## Crystals of space group Amm2 that contain boron: screening by Young's modulus

This section searches 9 crystals of space group Amm2 that contain boron for one whose Young's modulus is 326.0 GPa, within 10.0 GPa. Each candidate is calculated separately with PET-OMat-S in UPET 0.3.1. For each candidate, the formation energy has been determined in earlier calculations:

```
candidate  formation energy (eV/atom)
MnCoB2                         -0.395
B4PN3                          -0.584
B8SbAsP6                       -0.221
FePtB2                         -0.082
Fe3Co5B4                       -0.279
GaB3Sb4                         0.395
MnWB2                          -0.420
TaMnB2                         -0.581
Al2B2AsP3                      -0.201
```

Previous results for crystals of space group Amm2 that contain boron show formation energy and Young's modulus varying in opposite directions in most cases, those with a higher formation energy having a lower Young's modulus. This was used to direct the search. The search begins with MnWB2, which gives 409.0 GPa. This result is too high, so a crystal with a higher formation energy is taken next: B8SbAsP6, with -0.221 eV/atom. It gives 297.6 GPa. A straight line through the last two results puts the target at a formation energy of about -0.272 eV/atom. Of the remaining candidates, Fe3Co5B4 comes nearest, with -0.279 eV/atom, and gives 315.8 GPa. The result lies below the target, so MnCoB2, whose formation energy is lower at -0.395 eV/atom, is calculated next. It yields 331.6 GPa. Its value lies within the tolerance, and it is thus the crystal sought.